We want to find the pressure at which LiCu2Si (Heusler) has a Young's modulus of 215 GPa, within 4 GPa. The runs are done with PBEsol, using VASP. We should keep in mind that runs can only be made at the following settings: 0, 5, 10, 15 and 20 GPa.

The first run, at 0 GPa, gives 158 GPa. The first run used a setting at one end of the available range, and its value came out too low. Only settings on one side remain, so the next run uses 5 GPa. It gives 180 GPa. If we draw a straight line through the last two points, it meets the target near 13.0 GPa. We take 15 GPa, the closest setting we have, and obtain 217 GPa. That meets the tolerance, and we can stop after three runs.

It helps to have the runs side by side, so here they are in the order in which they were performed.

| pressure (GPa) | Young's modulus (GPa) |
|---|---|
| 0 | 158 |
| 5 | 180 |
| 15 | 217 |